The task is to find, among 13 point defects in crystals that contain selenium, a crystal whose maximum gap near the Fermi level is 1.19 eV, within 0.04 eV. Each candidate is calculated in turn with rev-vdW-DF2 as implemented in CP2K 2026.2.

The table below lists the distance to the site's neighbours of the candidates, as obtained in earlier calculations.

```
candidate  crystal structure                                                                defect  mean distance to neighbours (Å)
Hf2Se3S                   Pm                                            Te-doped, cell of 24 atoms                           2.8884
WMoSe3S                 P3m1                                                                25% Bi                           2.8859
SiSe2                   Ibam                                                              6.25% Sn                           2.5724
Sn3Se4S2                  Cm                                             I-doped, cell of 27 atoms                           3.1169
SnPbTeSe                 R3m                                                              14.3% Cl                           3.2351
Pb5Se4S                 Immm                                                               12.5% P                           2.9765
WSeS                   P-3m1  As-doped, +1.5% biaxial strain in the (0001) plane, cell of 24 atoms                           2.5488
Ga2CdSe4                 I-4                       10% Si, −0.5% biaxial strain in the (001) plane                           2.3356
Pb3SeS2               I4/mmm                                             P-doped, cell of 30 atoms                           2.9544
Cd5HgSe5S                 R3                                            Li-doped, cell of 24 atoms                           2.5309
ZrSnSe4                P-3m1                                                              11.1% In                           2.8083
WMoTe2Se2              P-6m2                                            Bi-doped, cell of 24 atoms                           2.9036
MoSeS                 P6_3mc   P-doped, +1.5% biaxial strain in the (0001) plane, cell of 24 atoms                           2.4176
```

Among point defects in crystals that contain selenium, a larger distance to the site's neighbours has mostly gone together with a smaller maximum gap near the Fermi level in earlier results, and the choice of candidates is guided by this.

1. We start with WMoSe3S with 25% Bi, which gives 0.91 eV.
2. The result lies below the target. Moving to a smaller distance to the site's neighbours, we calculate SiSe2 with 6.25% Sn (distance to the site's neighbours 2.5724 Å) and find 1.20 eV.

The search thus ends with this crystal, which meets the target within the tolerance.